### The mean nearest-neighbour distance of NbW5 (Cmmm) as a function of the pressure

At which pressure does the mean nearest-neighbour distance of NbW5 (Cmmm) reach 2.7009 Å, within 0.0030 Å? We answer this with a series of PBEsol calculations in the unnamed plane-wave code. Only the settings 0, 3, 6 and 12 GPa were available for the calculations, and any answer must be drawn from them.

The first run, at 0 GPa, gives 2.7246 Å. The value so far was too high. Because pressure usually brings the atoms closer together, the next run used 3 GPa, which gave 2.7165 Å. Following a linear estimate of about 8.8 GPa from the last two runs, we take the closest available setting, 6 GPa, which gives 2.7087 Å. The previous step moved toward the target without reaching it, so we continue to 12 GPa, which yields 2.6938 Å. No setting reached the target. The neighbouring settings 6 GPa and 12 GPa bracket 2.7009 Å, but neither result falls within the tolerance. The closer of the two is 12 GPa, at 2.6938 Å, and a straight line between the two results reaches the target at about 9.1 GPa.